This search looks for the biaxial strain in the (0001) plane that gives VPtSi (P6_3/mmc) a density of 11.08 g/cm³, within 0.02 g/cm³. All runs use PBEsol in VASP 6.6.1. Calculations can be done for -1.5, -0.75, 0, +0.75 and +1.5 % and for no other settings.

The first run is at -0.75 %. It gives 11.33 g/cm³. The value so far is too high. It is known that stretching a crystal usually lowers its density. So the next setting is 0 %. It gives 11.24 g/cm³. Drawing a straight line through the two latest runs points to about +1.33 %. So the next run is at +1.5 %, which gives 11.07 g/cm³. This lies within the tolerance. The search ends.